# Which of the sheets that contain zirconium has the wanted ionisation energy?

We look for a crystal among 13 sheets that contain zirconium whose ionisation energy is 5.986 eV, within 0.070 eV. The ionisation energy is calculated with HSE06@PBE, using GPAW 26.7.0, for one candidate after the other. The structures used here come from an earlier relaxation with PBE+D3(BJ), not with the method of the present calculations. The table below collects the band gap of the candidates, taken from earlier calculations.

```
candidate,form,band gap (eV)
ZrHf3Se4S4,single layer,1.54
ZrHfS4,4 layers,1.89
ZrP2H2O6,2 layers,6.40
Zr2HfS6,2 layers,1.98
ZrSeS,"turned 180°, S over S",1.44
ZrHf3Se7S,single layer,1.31
ZrHf2SeS5,2 layers,1.72
ZrSn3S8,2 layers,1.75
ZrS2,4 layers,1.87
ZrSn2S6,single layer,1.89
ZrSnN2Cl2,2 layers,2.58
Zr3HfS8,single layer,2.08
ZrHfO4,single layer,6.43
```

The choice of candidate is guided by earlier results for sheets that contain zirconium, in which a larger band gap mostly came with a higher ionisation energy.

We begin with ZrS2. Its ionisation energy comes out as 6.829 eV. Too high. The next choice is ZrHf3Se7S, with a smaller band gap of 1.31 eV, and it yields 6.018 eV. This crystal is the one we were looking for, so the search ends after two runs.